At which pressure does the mean nearest-neighbour distance of Zn2TeSe (P3m1) reach 2.4886 Å, within 0.0040 Å? I answer this with Stillinger-Weber calculations in LAMMPS 22 Jul 2025. Runs are available at 0, 2, 4, 6 and 8 GPa and at no other settings.

Starting at 0 GPa, I get 2.5098 Å.

Result so far: too high. It is known that pressure usually brings the atoms closer together, which points to 2 GPa. That run gives 2.4892 Å.

This meets the target within the tolerance, which ends the search after two runs.